## ZnS (P6_3mc): biaxial strain in the (10-10) plane required for a target minimum direct gap

Calculations with HSE06 in VASP 6.6.1 serve to find the biaxial strain in the (10-10) plane at which the minimum direct gap of ZnS (P6_3mc) equals 3.385 eV within 0.007 eV. No settings other than -2, -1, 0, +1 and +2 % were accessible to the calculations.

Starting at 0 %, the result is 3.334 eV. Since the value is too low and one run leaves the direction open, the next run is at +1 %, giving 3.214 eV. Since the last step went the wrong way, the search turns to -1 %, which gives 3.365 eV. The target lies further on, and the run at -2 % yields 3.382 eV. The result meets the target of 3.385 eV within the tolerance, so the search stops here.